Finding the right biaxial strain in the (0001) plane for a chosen density in Cu (hcp)

The goal is a density of 9.08 g/cm³ for Cu (hcp), give or take 0.02 g/cm³. The question is what biaxial strain in the (0001) plane gets there. We use r2SCAN+rVV10 calculations in VASP to find out. Runs were possible at a fixed set of settings only. These were -1.6, -0.8, 0, +0.8 and +1.6 %.

The first run is at -0.8 %. It gives 9.38 g/cm³.
It is known that stretching a crystal usually lowers its density. With the value too high, the search turns to 0 %. The result there is 9.28 g/cm³.
A linear estimate from the last two results points to about +1.60 %. We run the closest setting, +1.6 %, and get 9.09 g/cm³.
This is close enough to the target of 9.08 g/cm³. The search stops after three runs.

The table below lists every run described above, in the order they were made.

```
strain (%)	density (g/cm³)
-0.8	9.38
0	9.28
1.6	9.09
```